To find the biaxial strain in the (100) plane at which the density of AlW2Mo3 (Pm) is 11.74 g/cm³, within 0.02 g/cm³, I ran a series of calculations with PET-MAD-S 1.6 in UPET 0.3.1. Bear in mind that the calculations can be set up at -1, 0, +1 and +2 % and at no other settings.

The first run, at 0 %, gave 12.05 g/cm³. The value so far was too high, and since stretching a crystal usually lowers its density, the next setting had to lie on the side that corrects this. I chose +1 %, which gave 11.90 g/cm³. Drawing a straight line through the last two results puts the target at roughly +2.1 %. The closest setting I could use was +2 %, and there the result was 11.75 g/cm³. Since this lies within the tolerance, the search was complete after three runs.

Below is the full list of those runs, kept in the order in which they were made.

```
strain (%)  density (g/cm³)
0                     12.05
1                     11.90
2                     11.75
```